At which biaxial strain in the (001) plane does the density of Ge2SiN4 (Cc) come to 5.328 g/cm³, within 0.020 g/cm³? This is determined below with PET-OMAD-S+D3(BJ) in UPET 0.3.1. The settings considered here are restricted to -2.4, -1.2, 0, +1.2 and +2.4 %.

An initial run is made at 0 % and results in 5.154 g/cm³.

It is known that stretching a crystal usually lowers its density. With the current value too low, the calculation was therefore repeated at −1.2 %, which yielded 5.241 g/cm³.

A linear estimate from the last two runs places the target near −2.4 %. The closest setting available is −2.4 %, and it yields 5.330 g/cm³.

The target is thus reached within the tolerance, and the search was completed after three runs.